**Finding the biaxial strain in its plane that gives Pb2SeS (single layer) a wanted minimum direct gap**

We look for the biaxial strain in its plane that brings the minimum direct gap of Pb2SeS (single layer) to 2.281 eV, allowing a deviation of 0.009 eV. The runs are PBE0@PBE calculations carried out in GPAW. The geometries were taken from an earlier relaxation with PBEsol, a method different from the one used here. Here the available settings are -1.5, -0.75, 0, +0.75 and +1.5 %, and results exist for no others.

The search opens with a run at 0 %, which gives 2.303 eV. Since the result is too high and a single point gives no direction, a second run at -1.5 % is needed. It yields 2.213 eV.

The target falls between what -1.5 % and 0 % gave, so -0.75 % comes next and gives 2.257 eV. Although 2.281 eV falls between the results for the neighbouring settings -0.75 % and 0 %, neither of them comes within the tolerance, so the search ends without a match. Of the two, 0 % comes closest with 2.303 eV, and interpolating linearly between them puts the target near -0.36 %.